This search looks for the biaxial strain in the (001) plane that gives In3AsP2 (Pmm2) a density of 4.90 g/cm³, within 0.01 g/cm³. Each run is a calculation with GFN1-xTB in tblite. Runs were possible at a fixed set of values, namely -2, -1, 0, +1 and +2 %.

The first run, at -2 %, gives 5.00 g/cm³. A known effect guides the next step: stretching a crystal usually lowers its density. The value so far is too high. So the search moves to -1 %. That run gives 4.97 g/cm³. A linear estimate from the last two runs puts the target near +1.3 %. We run at +1 %, the nearest setting. The result is 4.90 g/cm³. This result is close enough to the target of 4.90 g/cm³. The search is over after three runs.

The table below lists every run described above, in the order in which it was made.

```
strain (%),density (g/cm³)
-2,5.00
-1,4.97
1,4.90
```